We had 11 films that contain nickel and wanted one with a work function of 3.5 eV, give or take 0.1 eV. Each candidate took its own r2SCAN calculation in the unnamed code, one after the other. Earlier calculations had already given us the mean nearest-neighbour distance of all the candidates. They are listed here.

```
candidate      crystal structure                     film  mean nearest-neighbour distance (Å)
NiSi(001)                  P2_13                    9.0 Å                                2.307
Fe6Co5Ni(010)               Cmmm                   11.9 Å                                2.414
TiNiSi(001)                 Pnma                    7.0 Å                                2.373
NiCu2(010)                  Immm                    3.5 Å                                2.416
NiGe(001)                      –  12 Å, Ge at the surface                                2.333
TlNi2S2(101)              I4/mmm                    7.1 Å                                2.300
ThInNi(10-10)              P-62m                   12.5 Å                                2.771
NiPdSi2(100)              Pmn2_1                    8.5 Å                                2.293
AlNi(11-20)                 R-3m                    8.2 Å                                2.432
NiPtSiGe(010)             P2_1/m                    7.1 Å                                2.306
NiTe(11-20)            NiAs type                    4.0 Å                                2.503
```

We relied on a trend from earlier results for films that contain nickel: a larger mean nearest-neighbour distance mostly came with a smaller work function.

The first candidate was NiPtSiGe(010), and its work function came out as 4.8 eV. That was too high, so the next crystal had a larger mean nearest-neighbour distance. It was NiTe(11-20), with 2.503 Å, and it gave 4.4 eV. It was too high, so we went for a crystal with a larger mean nearest-neighbour distance. That was ThInNi(10-10), at 2.771 Å, and it came out at 3.1 eV. Here is how this one ended. We were aiming for 3.5 eV, and by then the results and the search rule had narrowed the mean nearest-neighbour distance to the range from 2.503 Å to 2.771 Å. None of the candidates still untried fell inside it, so the search stopped. The closest value came from ThInNi(10-10), with 3.1 eV.